### Dependence of the volume per atom of WSi2 (I4/mmm) on share of Si replaced by Ge

The aim is the share of Si replaced by Ge that brings the volume per atom of WSi2 (I4/mmm) to 14.6 Å³ within 0.1 Å³. The calculations use HSE06 in the unnamed plane-wave code. Calculations are available only at 0, 25, 50, 75 and 100 %.

Starting at 25 %, we obtain 13.8 Å³. With the value too low and only one point available, the direction is unclear. A second run at 50 % gives 14.1 Å³. From the last two runs, a linear estimate puts the target at about 92 %. The closest available setting is 100 %, which gives 14.9 Å³. A straight line through the two most recent points meets the target near 81 %. The run at 75 %, the nearest possible setting, yields 14.5 Å³. This value falls within the tolerance, and no further runs are needed.

For reference, the table gives all runs in the sequence in which they were performed.

| share replaced (%) | volume per atom (Å³) |
|---|---|
| 25 | 13.8 |
| 50 | 14.1 |
| 100 | 14.9 |
| 75 | 14.5 |